A target minimum direct gap among crystals of space group Pnnm

Which of 8 crystals of space group Pnnm has a minimum direct gap of 3.509 eV, within 0.100 eV? To find out, we run revPBE calculations in FLEUR, one candidate per run. Just so it's clear where the structures come from, they had been relaxed with PBEsol beforehand, not with the method used for these values.

For every candidate, we already know the mean atomic mass, listed here:

```
candidate,mean atomic mass (u)
ZnCl2,45.4
LiAgS2,44.7
OsAs2,113.4
FeAs2,68.6
CdCl2,61.1
RuP2,54.3
CaCl2,37.0
RuAs2,83.6
```

Going by earlier results for crystals of space group Pnnm, those whose mean atomic mass is higher mostly have a minimum direct gap that is smaller. That steers the next pick. We start with OsAs2, whose minimum direct gap comes out as 0.942 eV. This undershoots. The search turns to RuAs2, whose mean atomic mass is lower at 83.6 u. The result is 0.828 eV. Here the rule of thumb fails, since RuAs2 ends up further from the target, so something besides the mean atomic mass plays a part. With the result too low, a lower mean atomic mass was called for, and ZnCl2 (45.4 u) came next, giving 3.450 eV. That matches 3.509 eV, so the search ends here after three runs.